Which of 11 crystals that contain rubidium has a volume per atom of 27.7 Å³, within 1.0 Å³? The volume per atom is calculated for one candidate at a time with revPBE+D3(BJ) in CP2K 2026.2.

The mean atomic mass, already known, is listed for each candidate below.

| candidate | structure | mean atomic mass (u) |
|---|---|---|
| RbH | rock salt | 43.2 |
| RbAlGeO4 | P6_3 | 35.6 |
| Rb2SnPbBr6 | P4/mmm | 97.6 |
| RbPbBr3 | cubic perovskite | 106.5 |
| Rb2SnPbCl6 | P4/mmm | 71.0 |
| Rb2InAgBr6 | Fm-3m | 87.3 |
| RbKAl2Ge2O8 | P3 | 32.3 |
| Rb2SnPbIBr5 | Pmmm | 102.3 |
| Rb2GeSnIBr5 | Pmmm | 88.9 |
| RbBC7 | Amm2 | 20.0 |
| Rb2SnPbI6 | P4/mmm | 125.8 |

In earlier results for crystals that contain rubidium, those with a higher mean atomic mass were mostly the ones with a larger volume per atom. This is used to pick the next candidate.

The search begins with Rb2SnPbCl6, which gives 35.4 Å³. This is too high, so a crystal with a lower mean atomic mass comes next: RbH, whose mean atomic mass is 43.2 u. It gives 27.2 Å³. With this crystal found, the search is complete after two runs.